This search looks for the biaxial strain in the (0001) plane that brings the band gap of LiNbO2 (P6_3/mmc) to 2.344 eV, with a tolerance of 0.020 eV, using G0W0@PBEsol calculations run in VASP. Before these calculations, all structures were relaxed with PBEsol. The available settings for this search are 0, +1, +2 and +3 %, so the answer has to be taken from these alone.

A first calculation at 0 % gives a value of 2.425 eV.

The starting setting was at one end of the range, and the value it produced is too high. This leaves only settings on one side to try. We therefore continue with +1 %, which yields 2.352 eV. The search is therefore complete after two runs.